This search covers 11 strontium-doped crystals that contain oxygen. The goal is a substitution energy of -2.6 eV, within 0.3 eV. Each candidate is calculated in turn with PBEsol in the unnamed plane-wave code.

Each candidate has a known distance to the site's neighbours from previous calculations. The table shows these values.

```
candidate  crystal structure                      defect  mean distance to neighbours (Å)
K2NbSbO6                Pmm2  Sr-doped, cell of 40 atoms                             2.77
Ca2NbBiO6               Amm2  Sr-doped, cell of 40 atoms                             2.49
YTaO4                   P2/c  Sr-doped, cell of 24 atoms                             2.49
Ba2ZrO4               I4/mmm  Sr-doped, cell of 35 atoms                             2.81
Ba2ScNbO6              Fm-3m  Sr-doped, cell of 40 atoms                             2.31
PbTiO3                  P4mm  Sr-doped, cell of 40 atoms                             2.37
LaYO3                    R32  Sr-doped, cell of 30 atoms                             2.52
CaCu2O3                 Pmmn  Sr-doped, cell of 48 atoms                             2.51
Ba2LaNbO6               C2/m  Sr-doped, cell of 40 atoms                             2.42
KNbO3                   Amm2  Sr-doped, cell of 30 atoms                             2.78
BaZnSO                  Cmcm  Sr-doped, cell of 32 atoms                             2.70
```

Candidates are chosen with one trend in mind. In earlier results for strontium-doped crystals that contain oxygen, those with a larger distance to the site's neighbours mostly show a lower substitution energy.

Candidate one is Sr-doped Ba2ScNbO6. Its calculated substitution energy is 5.8 eV.

The value is too high. The next crystal, Sr-doped KNbO3, has a larger distance to the site's neighbours of 2.78 Å. The result is -2.5 eV.

This matches the target of -2.6 eV within the tolerance. The search ends with this crystal.